To establish the strain along [1-100] under uniaxial stress that gives KScO2 (R-3m) a density of 3.460 g/cm³ (tolerance 0.007 g/cm³), a series of PET-MAD-S 1.6 calculations was performed with UPET 0.3.1. Runs are available at -3, -1.5, 0, +1.5 and +3 % and at no other settings.

The first run was performed at −3 % and gave 3.587 g/cm³. The value obtained so far was too high. Since stretching a crystal usually lowers its density, the next run used −1.5 %, which gave 3.554 g/cm³.

A straight line through the last two points reaches the target at about +2.8 %. The nearest available setting is +3 %, which gave 3.457 g/cm³. The result is within the tolerance, and no further runs were needed. In total the search took three runs.